# ZrHf3O8 (P-42m): determination of the biaxial strain in the (001) plane that yields a target minimum optical phonon frequency

The biaxial strain in the (001) plane at which the minimum optical phonon frequency of ZrHf3O8 (P-42m) equals 83.35 cm⁻¹ within 0.80 cm⁻¹ is sought. Calculations are carried out with PET-MAD-S 1.6+D3(BJ) in UPET 0.3.1. Calculations can be performed only at -3.6, -2.4, -1.2 and 0 %.

The search is started at 0 %, where 70.57 cm⁻¹ is found. With the first run made at a limit of the range and its value too low, settings on only one side are left for consideration. -1.2 % is selected next. The result is 79.23 cm⁻¹. The value moved toward the target without reaching it. The setting is therefore advanced further, to -2.4 %, where 83.65 cm⁻¹ is obtained. This result is accepted as within the tolerance, and the search is concluded. Interpolating between the calculated points, the setting for exactly 83.35 cm⁻¹ is estimated to be about -2.32 %.

The runs described in this section are collected below in the sequence in which they were made.

| strain (%) | min. optical phonon at Γ (cm⁻¹) |
|---|---|
| 0 | 70.57 |
| -1.2 | 79.23 |
| -2.4 | 83.65 |